LDA calculations in VASP are used to find the pressure at which the lattice parameter b of CuSbBr4 (P2/m) equals 3.812 Å to within 0.005 Å. Runs are available at 0, 1, 2 and 4 GPa and at no other settings.

A first calculation at 0 GPa returns 3.855 Å. The value obtained so far is too high. Since pressure usually shortens the lattice parameters, the next run uses 1 GPa, which gives 3.826 Å. The last step went the right way but not far enough, so the next run is at 2 GPa, further on. It gives 3.799 Å. The target of 3.812 Å is bracketed by the results of the adjacent settings 1 GPa and 2 GPa, and neither result lies within the tolerance. This ends the search without a match. The best available is 2 GPa, with 3.799 Å, while a straight line between the two results gives about 1.5 GPa as the setting that would reach the target.